For 12 films that contain rubidium, the ionisation energy is computed one by one with PBEsol using VASP 6.6.1, until a value of 3.754 eV within 0.200 eV is found. For each candidate, the band gap from earlier calculations is given in the table below.

| candidate | crystal structure | film | band gap (eV) |
|---|---|---|---|
| RbTiPBr2(11-20) | P-6m2 | 6.3 Å | 1.4 |
| Rb2CO3(10-11) | P6_3/mcm | 4.1 Å | 2.8 |
| Rb3I2Br(110) | P4/mmm | 12.1 Å | 3.3 |
| CsRbO2(100) | Imm2 | 4.2 Å | 1.1 |
| RbReO4(001) | I4_1/a | 16.2 Å | 4.2 |
| Rb2NiF6(110) | Fm-3m | 11.9 Å | 1.4 |
| Rb2Se(111) | antifluorite | 9.2 Å | 1.8 |
| RbLiF2(001) | C2/c | 3.9 Å | 5.1 |
| CsRbPt3S4(110) | Fmm2 | 5.5 Å | 0.3 |
| RbInBr4(010) | P2_1/c | 3.6 Å | 2.4 |
| RbCl(001) | rock salt | 16.4 Å | 4.8 |
| Rb3Sb(0001) | P6_3/mmc | 11.1 Å | 0.3 |

Earlier results for films that contain rubidium show that a larger band gap mostly goes with a higher ionisation energy. This is used to guide the choice of candidates. Starting with RbReO4(001), the result is 7.548 eV. Since the result is too high, a smaller band gap is required. The candidate CsRbO2(100) (1.1 eV) gives 1.996 eV. A straight line through the last two results puts the target at a band gap of about 2.1 eV. Of the remaining candidates, RbInBr4(010) comes nearest (2.4 eV) and gives 6.317 eV. A straight line through the last two results puts the target at a band gap of about 1.6 eV. Of the candidates left, Rb2Se(111) comes nearest, at 1.8 eV. It gives 3.098 eV. On the basis of the results obtained and the rule by which the search was guided, the wanted crystal is expected to have a band gap between 1.8 eV and 2.4 eV. No untried candidate falls within this range, and the search is therefore closed without a match. The closest result, 3.098 eV, was obtained for Rb2Se(111).